# The strain along [001] under uniaxial stress at which ZrTiN2 (C2/m) reaches a target volume per atom

For ZrTiN2 (C2/m), the strain along [001] under uniaxial stress is to be found at which the volume per atom comes to 10.70 Å³ ± 0.01 Å³. Each setting is calculated with r2SCAN in VASP. Within this protocol, a run can be made at each of -4.5, -3, -1.5 and 0 %, and at no setting outside this list.

A first calculation at 0 % returns 10.85 Å³. So far the result is too high. It is known that stretching a crystal usually gives it more volume. The search therefore continues with -3 %, and the calculation returns 10.70 Å³. With this the target of 10.70 Å³ is met within the tolerance, and the search is complete.